The aim is to find, among 13 crystals that contain germanium, a crystal whose minimum direct gap is 3.3 eV to within 0.1 eV. Candidates are calculated one after another using r2SCAN in VASP 6.6.1. The geometries were not optimised in these runs but taken from relaxations performed with PBEsol.

The candidates and their mean atomic mass, which is already known, are given below.

\begin{tabular}{lr}
\hline
candidate & mean atomic mass (u) \\
\hline
Zr2TiGeO8 (I-4) & 35.9 \\
MgGeAs2 (I-42d) & 61.7 \\
Cs2Ge2BrCl5 (Cmmm) & 66.8 \\
Ge3SnS4 (Pm) & 58.1 \\
SiGeP2O (Cc) & 35.7 \\
Si2Ge3 (R3m) & 54.8 \\
Si5Ge2 (R3m) & 40.8 \\
MgZnGe2O6 (Cm) & 33.1 \\
Mg4GeSnO8 (P3m1) & 29.8 \\
Si3GeO8 (P3m1) & 23.7 \\
SiGe4Sn (Imm2) & 72.9 \\
BaSrGe2O6 (P4/mmm) & 46.6 \\
Si3Ge (Cm) & 39.2 \\
\hline
\end{tabular}

Earlier results for crystals that contain germanium show that those with a higher mean atomic mass mostly have a smaller minimum direct gap. This relation guides the choice of the next candidate.

1. The search starts with MgZnGe2O6, and the result is 2.4 eV.
2. Being too low, the last result points to a lower mean atomic mass. Si3GeO8, with 23.7 u, is calculated next and gives 5.4 eV.
3. A linear estimate places the target at a mean atomic mass of about 30.3 u. The closest remaining choice, Mg4GeSnO8 with 29.8 u, returns 3.3 eV.

This crystal therefore meets the requirement, and the search concludes after three runs.